Among 12 crystals that contain zinc, a crystal with a shear modulus of 47.8 GPa, within 1.0 GPa, was sought. Candidates were calculated one after another with PET-MAD-S 1.6 in UPET 0.3.1. Earlier calculations had provided the volume per atom for every candidate. These values are given in the following table.

```
candidate       structure  volume per atom (Å³)
Zn3Al3Sb2AsSe3         Cm                 25.09
Zn6Sb3As             R-3m                 23.45
ZnAg2SnS4          Pmn2_1                 23.02
Ba2ZnWS6            Fm-3m                 22.67
Mg3ZnO4             P-43m                 11.83
Mg2Zn2HF7              Cm                 10.95
HfZnF6                R-3                 14.35
ScZn2Te3F           P-6m2                 21.40
TiZnCu2Se2S2         Fmm2                 20.30
Zn5SeS4              Imm2                 20.18
Mg3Zn3Se5S             Cm                 23.89
Zn5SeS4               R3m                 20.21
```

Earlier results for crystals that contain zinc showed that those with a larger volume per atom mostly had a lower shear modulus, and this guided the choice of candidates.

First, Mg3Zn3Se5S was calculated, with a result of 22.2 GPa. This was too low, so a crystal with a smaller volume per atom was tried next: Mg3ZnO4, with a volume per atom of 11.83 Å³. It gave 48.4 GPa. This crystal met the target within the tolerance, which concluded the search after two runs.